### Search among crystals of two elements for a specified transverse speed of sound

The aim of this search is to identify, among 13 crystals of two elements, one whose transverse speed of sound equals 1.13 km/s to within 0.06 km/s. Each candidate was calculated individually with SevenNet 0.13.0 at the SevenNet-l3i5 level. The following table lists, for each candidate, the mean nearest-neighbour distance established in earlier calculations.

```
candidate   structure  mean nearest-neighbour distance (Å)
Ni3Sb      Cu3Au type                                 2.63
PdRu            P-3m1                                 2.69
RuRe5           P-62m                                 2.75
ErS         rock salt                                 2.73
Ge9Pb            Imm2                                 2.52
Si7Ge            Pmm2                                 2.38
Ir3Si      Cu3Au type                                 2.71
Ca3Ag2         P4/mbm                                 3.14
SrTl        CsCl type                                 3.56
LaSe        rock salt                                 3.05
NiP2             C2/c                                 2.20
Ni2Pd           P-3m1                                 2.52
GeSn         wurtzite                                 2.66
```

For crystals of two elements, earlier calculations indicate that the transverse speed of sound is mostly lower where the mean nearest-neighbour distance is larger. This relation informed the order in which candidates were examined. For Si7Ge, taken first, the result is 4.14 km/s. The value lies above the target. The next candidate, SrTl, has a larger mean nearest-neighbour distance of 3.56 Å and yields 1.10 km/s. Its value matches the target of 1.13 km/s within the tolerance, so this is the crystal being looked for.